Which of 9 crystals that contain oxygen has a band gap of 3.161 eV, within 0.070 eV? We calculate the band gap with optB88-vdW in VASP, one candidate at a time. The crystal structures had been relaxed with rVV10 before these calculations.

The table below lists the mean atomic mass of each candidate, which is already known.

```
candidate     structure  mean atomic mass (u)
MgGe2SnO5          P3m1                  40.9
In2Ge2O5          P-3m1                  50.5
MgHfGe2O5          P3m1                  47.6
Sc2Ge2O5          P-3m1                  35.0
CdSnO2           P4/nmm                  65.8
MgCd3Sn2O6         P4mm                  57.9
MoO3             P2_1/m                  36.0
H17C20N2ClO4         P1                   8.7
WMoO6            P2_1/m                  47.0
```

To choose the next candidate, we use a trend seen in earlier results for crystals that contain oxygen: those with a higher mean atomic mass mostly have a smaller band gap.

Starting with Sc2Ge2O5, we get a band gap of 1.081 eV. That is too low, so the next candidate should have a lower mean atomic mass: H17C20N2ClO4, with 8.7 u. It gives 3.149 eV. We are within the tolerance now, so the search stops here with this crystal after two runs.